### Target density for CsAlO2 (Fd-3m): scan of biaxial strain in the (001) plane

Calculations with PBE in SIESTA determine the biaxial strain in the (001) plane that brings the density of CsAlO2 (Fd-3m) to 4.511 g/cm³ within 0.005 g/cm³. Runs are possible only at -1, 0, +1 and +2 %.

At −1 % the value is 4.610 g/cm³.

The value so far is too high. Since stretching a crystal usually lowers its density, the next setting is 0 %, which gives 4.577 g/cm³.

A straight line through the last two runs reaches the target at about +2.0 %. The nearest available setting, +2 %, gives 4.512 g/cm³.

The search is complete after three runs, as this result lies within tolerance.

The table lists every run in the order performed.

| strain (%) | density (g/cm³) |
|---|---|
| −1 | 4.610 |
| 0 | 4.577 |
| 2 | 4.512 |